The question addressed here is at which pressure the lattice parameter c of LaRu3Si2 (P6/mmm) equals 3.5401 Å to within 0.0030 Å. Calculations with PBE in Quantum ESPRESSO are used to answer it. The available runs are restricted to the settings 0, 4, 8 and 12 GPa.

At 4 GPa, the first run yields 3.5745 Å. It is known that pressure usually shortens the lattice parameters. With the present value too high, the appropriate next setting is 8 GPa, and it gives 3.5570 Å.

From the last two runs, a linear estimate puts the target at approximately 11.9 GPa. The next run is therefore at 12 GPa, the nearest setting available, and gives 3.5406 Å. This lies within the tolerance, and the search is complete after three runs.